For AlCo (CsCl type), the aim was to find the pressure at which the maximum zone-centre phonon frequency without LO shift came to 366 cm⁻¹, to within 3 cm⁻¹. This was done by calculations with PBE, using GPAW 26.7.0. Calculations could be performed at 0, 5, 10, 15 and 20 GPa, and at these settings alone.

A first run was made at 0 GPa. It gave 328 cm⁻¹. The opening run sat at the limit of the available settings and fell short of the target. With every remaining setting lying on one side, 5 GPa followed and gave 344 cm⁻¹. The last two runs, joined by a straight line, pointed to about 11.9 GPa. The next run was therefore made at 10 GPa, the nearest setting available, and gave 359 cm⁻¹. The value had moved the right way but not far enough. The next run was made further along, at 15 GPa, and gave 372 cm⁻¹. No setting met the tolerance. The target of 366 cm⁻¹ fell between the results for the adjacent settings 10 GPa and 15 GPa, of which 15 GPa came closer with 372 cm⁻¹. Linear interpolation placed the target at about 12.7 GPa.

The runs described above are listed in the table below in the order in which they were carried out.

```
pressure (GPa)  max. phonon at Γ, no LO shift (cm⁻¹)
0                                                328
5                                                344
10                                               359
15                                               372
```